## Selecting crystals that contain rubidium by their band gap

We sought the crystal among 11 crystals that contain rubidium whose band gap is 7.675 eV, within 0.200 eV. The band gap was calculated for one candidate at a time with HSE06@PBE in GPAW. Structural relaxation was carried out earlier with a separate method, PBE.

For all candidates, the mean atomic mass is known in advance, as listed below.

| candidate | mean atomic mass (u) |
|---|---|
| CsRbMg2Br6 (P-6m2) | 74.64 |
| RbAu (CsCl type) | 141.22 |
| RbIn2MoF6 (Fm-3m) | 52.50 |
| RbLuSe2 (R-3m) | 104.59 |
| Cs2RbPb3I9 (P-3m1) | 141.00 |
| RbNaF2 (R-3m) | 36.61 |
| Cs2RbSn3I9 (P-3m1) | 123.30 |
| RbCl (rock salt) | 60.46 |
| RbK3Cl2F2 (Pm) | 38.96 |
| RbHf2AlO6 (P4/mmm) | 56.54 |
| RbNaAu6S4 (Cm) | 118.21 |

The search is guided by a trend seen in earlier results for crystals that contain rubidium. In these, a higher mean atomic mass is mostly accompanied by a smaller band gap.

1. The first calculation, for CsRbMg2Br6, gave 5.061 eV.
2. The value was too low. The next candidate, RbK3Cl2F2, has a lower mean atomic mass of 38.96 u, and it gave 6.461 eV.
3. Since the value was below the target, we chose a crystal with a lower mean atomic mass. The choice was RbNaF2, at 36.61 u, which gave 7.677 eV.

It is therefore the crystal that was looked for. The search required three runs.